The task is to tune the pressure for NaCNO (R3m) until its elastic constant C13 is 48.6 GPa, give or take 2.0 GPa. Each run is a PBEsol calculation in Quantum ESPRESSO. Runs are possible only at 0, 2.5, 5 and 7.5 GPa.

The search begins at 0 GPa, where the value is 20.4 GPa.
As the first run was made at an end of the range and fell short, there is just one direction left to explore. Trying 2.5 GPa gives 34.7 GPa.
Draw a straight line through the last two points. It hits the target near 4.9 GPa. The next run is at 5 GPa and gives 47.6 GPa.
The result lies within the tolerance, so the search is over.